Our aim is a volume per atom of 23.2 Å³ for LiGaS2 (R3m), within 0.2 Å³, by choosing the share of S replaced by Se. We find the right setting through PBEsol calculations done with GPAW. The settings open to us are limited to 0, 25, 50, 75 and 100 %, so only these can be considered.

We begin at 25 %, which gives 20.6 Å³.
Since the result is too low and one run does not show which way to move, a second run follows at 0 %. It yields 20.0 Å³.
We moved the wrong way, and the next run is at 50 %, on the other side. It yields 21.5 Å³.
The last step went the right way but not far enough, so we go further, to 75 %. This gives 22.2 Å³.
We moved in the right direction but did not go far enough. The next run is at 100 %, further on, and gives 23.1 Å³.
This is within the tolerance, so the search ends here.